## Matching a required mean nearest-neighbour distance within a set of crystals that contain indium

Among 13 crystals that contain indium, I look for a mean nearest-neighbour distance of 2.49 Å within 0.03 Å. Each candidate is calculated in turn with LDA in CP2K 2026.2. The following table lists the mean atomic mass of all candidates, which is known beforehand.

<table>
<tr><th>candidate</th><th>mean atomic mass (u)</th></tr>
<tr><td>AlGaInP3 (Cm)</td><td>51</td></tr>
<tr><td>GaInGe2Se5 (P3m1)</td><td>81</td></tr>
<tr><td>AlIn4As3P2 (Cm)</td><td>77</td></tr>
<tr><td>AlIn2N3 (Immm)</td><td>50</td></tr>
<tr><td>AlIn3AsN3 (Pm)</td><td>61</td></tr>
<tr><td>InSe (zinc blende)</td><td>97</td></tr>
<tr><td>GaIn5Sb3As3 (Cm)</td><td>103</td></tr>
<tr><td>Sc2InCuO4 (P-6m2)</td><td>42</td></tr>
<tr><td>YAlIn2N4 (I-42m)</td><td>50</td></tr>
<tr><td>ScAl2InO6 (Cm)</td><td>31</td></tr>
<tr><td>Al2InBAs4 (P3m1)</td><td>60</td></tr>
<tr><td>Ga2InSbN4 (P-42m)</td><td>54</td></tr>
<tr><td>InMo (CsCl type)</td><td>105</td></tr>
</table>

In earlier results for crystals that contain indium, candidates with a higher mean atomic mass mostly showed a larger mean nearest-neighbour distance. I choose the next candidate accordingly.

A first calculation for InSe yields 2.77 Å.

Too high. A crystal with a lower mean atomic mass comes next, namely AlIn4As3P2 at 77 u, which gives 2.49 Å.

This crystal matches the target of 2.49 Å within the tolerance, so it is the one I was looking for. The search took two runs.